Setting the mean nearest-neighbour distance of Cs3NbAl2C3 (P-62m) through the shear strain between [1-100] and [11-20]

For Cs3NbAl2C3 (P-62m), I look for the shear strain between [1-100] and [11-20] at which the mean nearest-neighbour distance comes to 2.503 Å, within 0.003 Å, using PBE in GPAW. I can run the calculations at 0, +2.25, +4.5 and +6.75 % and at no other settings.

The first run, at 0 %, gives 2.557 Å. The first run was made at an extreme of the available settings, and the value obtained was too high. Only the settings on one side therefore remain, and +4.5 % is taken next. It gives 2.521 Å. From the last two runs, a linear estimate gives about +6.7 %. The nearest available setting is +6.75 %, and there I get 2.503 Å. So +6.75 % does it, with 2.503 Å, after three runs.